## Screening films that contain cadmium by minimum direct gap

Which of 8 films that contain cadmium has a minimum direct gap of 4.07 eV, within 0.08 eV? We calculate the minimum direct gap one candidate at a time with r2SCAN+D3(BJ) in the unnamed code.

We start from the mean nearest-neighbour distance of the candidates, which earlier calculations provide and the following table shows.

```
candidate,crystal structure,film,mean nearest-neighbour distance (Å)
ZnCd2Se2S(100),I-4m2,4.2 Å,2.42
BaCdPF(100),P4/nmm,13.1 Å,2.59
ScInCdO4(11-20),R3m,8.5 Å,2.08
CdSO4(100),Pmn2_1,6.5 Å,1.60
CdF2(110),fluorite,9.5 Å,2.29
ZnCdSeS(11-20),R3m,12.0 Å,2.40
CdCN2(11-20),R-3m,8.8 Å,1.49
Zn4CdTe4Se(100),Imm2,8.6 Å,2.54
```

For films that contain cadmium, earlier results link a larger mean nearest-neighbour distance mostly to a smaller minimum direct gap. We pick candidates with this in mind.

First we compute ZnCdSeS(11-20) and find a minimum direct gap of 1.92 eV. The result falls short of the target. Next comes CdSO4(100), whose mean nearest-neighbour distance is smaller at 1.60 Å, and it yields 4.02 eV. With this the target 4.07 eV is reached, and this crystal is our answer. The search uses two runs.